The question addressed here is which biaxial strain in the (010) plane gives W3Si4Ge2 (Fmm2) an in-plane stress of -4.25 GPa, with a tolerance of 0.80 GPa. The answer is obtained from PET-MAD-S 1.6 calculations in UPET. Calculations are available only at the following settings: -1.6, -0.8, +0.8 and +1.6 %.

A first calculation is carried out at -1.6 %. It gives -8.98 GPa. At this stage the result is too low. It is known that more stretching needs more tensile stress. The search therefore moves to +0.8 %, where the calculated value is 3.74 GPa.

From the last two points, a linear estimate puts the target at roughly -0.71 %. Using -0.8 %, the nearest available setting, the calculation gives -4.32 GPa. This value agrees with the target of -4.25 GPa within the tolerance, so no further run is required.

The runs described above are listed below in the order in which they were performed.

| strain (%) | in-plane stress (GPa) |
|---|---|
| -1.6 | -8.98 |
| 0.8 | 3.74 |
| -0.8 | -4.32 |